### Crystals of space group R3m: screening for a given volume per atom

Goal: find which of 8 crystals of space group R3m comes to a volume per atom of 11.186 Å³, within 0.600 Å³. I ran MACE-MPA-0 in MACE 0.3.16, one candidate after another. This table gives the mean atomic mass of each candidate, known before the search.

\begin{tabular}{lr}
\hline
candidate & mean atomic mass (u) \\
\hline
BSbN2 & 40 \\
Al2Ga3Sb5 & 87 \\
Mg4CdS5 & 37 \\
Ge4Sn3C & 82 \\
AlSbO3 & 39 \\
Sn3C & 92 \\
GaAuSe2 & 106 \\
Al4GaSb2As3 & 65 \\
\hline
\end{tabular}

I chose the next candidate using a trend from earlier results for crystals of space group R3m: where the mean atomic mass is higher, the volume per atom is mostly larger as well.

I began with GaAuSe2 and got 27.427 Å³. That is too high, so next is a crystal with a lower mean atomic mass: BSbN2, with 40 u. It gives 10.786 Å³. That is close enough to 11.186 Å³, so the search ends with this crystal.